We determine the biaxial strain in the (0001) plane at which Sr2SiCO6 (R32) has a minimum optical phonon frequency of 82.73 cm⁻¹. The tolerance is 0.60 cm⁻¹. Calculations use PBE as implemented in CP2K. Calculations are available only at 0, +1, +2 and +3 %.

The first run, at 0 %, gives 70.05 cm⁻¹. The first run used a setting at one end of the range and gave a value that is too low. Only settings on one side remain. The next run therefore uses +1 %, which gives 78.29 cm⁻¹. The last two runs define a straight line. This line meets the target at about +1.5 %. We use +2 %, the nearest available setting, and obtain 80.43 cm⁻¹. A linear estimate places the target near +3.1 %. The closest available setting is +3 %. The run gives 82.33 cm⁻¹. The result 82.33 cm⁻¹ at +3 % lies within the tolerance. The search ends after four runs.